I have 9 crystals of three elements to choose from, and I want one with a band gap of 1.3 eV within 0.1 eV. I compute the band gap for one candidate at a time, with PBEsol0 in PySCF 2.15.1. The starting point was a set of structures relaxed earlier with LDA.

The following table lists the known mean atomic mass for each candidate.

```
candidate  structure  mean atomic mass (u)
ZnCd3S4        P-43m                    66
In2HgTe4         I-4                   134
Cd2TeSe        P-4m2                   108
HgCdTe2        P-4m2                   142
Al2SbAs         P3m1                    63
CdHg3Te4       P-43m                   153
In2CdTe4         I-4                   122
Cd3HgTe4       P-43m                   131
Al2SbAs          R3m                    63
```

Earlier results for crystals of three elements show that those with a higher mean atomic mass mostly have a smaller band gap, and I used this to guide my choice. Starting with CdHg3Te4, I get 1.0 eV for the band gap. Since the result is too low, I moved to Cd3HgTe4, whose mean atomic mass is lower at 131 u. The result is 1.8 eV. Drawing a straight line through the two latest results suggests a mean atomic mass of roughly 145 u. The closest remaining crystal is HgCdTe2, at 142 u, which yields 1.4 eV. This is the crystal I was looking for, so the search ends after three runs.